Question: which of 12 crystals that contain tantalum has a maximum zone-centre phonon frequency without LO shift of 217.9 cm⁻¹, within 20.0 cm⁻¹? The maximum zone-centre phonon frequency without LO shift is calculated with PET-OMat-S in UPET 0.3.1, one candidate at a time. Earlier calculations give the mean nearest-neighbour distance of each candidate:

\begin{tabular}{lr}
\hline
candidate & mean nearest-neighbour distance (Å) \\
\hline
TaNbNiMo3 (Cmm2) & 2.637 \\
Ta2WMoSi8 (Cmm2) & 2.643 \\
Ti3TaSi4 (Pmm2) & 2.659 \\
Ta2WC3 (I4/mmm) & 2.201 \\
Ta2VMoSi8 (P4/mmm) & 2.602 \\
TaVMoO8 (Cm) & 1.804 \\
TaWN2 (Pmm2) & 2.214 \\
TaNbBi2 (Cm) & 2.882 \\
ZrTaCu2 (Pmma) & 2.593 \\
ZrTa3Si4 (Pmmm) & 2.639 \\
TaCo2Ag (Heusler) & 2.613 \\
Ti2Ta2NiIr5 (P4mm) & 2.667 \\
\hline
\end{tabular}

For crystals that contain tantalum, earlier results indicate that the maximum zone-centre phonon frequency without LO shift is mostly lower where the mean nearest-neighbour distance is larger. The search uses this to decide which candidate to try.

First candidate: Ti3TaSi4, with 403.4 cm⁻¹. Above the target. A larger mean nearest-neighbour distance is needed, so TaNbBi2 comes next, with 2.882 Å. Its result is 198.1 cm⁻¹. TaNbBi2 meets the target with 198.1 cm⁻¹. The search took two runs.